The task is to find, among 13 crystals of space group Cmmm that contain niobium, one with a density of states near the Fermi level of 1.450 states/eV per atom ± 0.050 states/eV per atom. The candidates are calculated one after another with PBEsol in FLEUR MaX-R8.1. Structural relaxation preceded the calculations and was done with PBE.

The mean atomic mass of each candidate is already known and listed below.

```
candidate,mean atomic mass (u)
TiNbGe2,72
TaNb3C4,63
HfTa2NbC4,85
NbW,138
TiNb3Ru4,91
Ta3Nb,159
TaNbO4,56
NbMoSi4,50
NbWO4,57
TaNb,137
HfNbCo4Si4,62
NbWSi4,65
NbMo,94
```

Among crystals of space group Cmmm that contain niobium, earlier results show a common trend: the higher the mean atomic mass, the higher the density of states near the Fermi level, in most cases. This trend directs the search.

The first candidate is TaNb3C4. Its density of states near the Fermi level comes out as 0.346 states/eV per atom. The last value is too low. Choosing a higher mean atomic mass leads to Ta3Nb, with a mean atomic mass of 159 u, which gives 1.441 states/eV per atom. With a result this close to 1.450 states/eV per atom, this crystal is the one looked for, and the search is complete.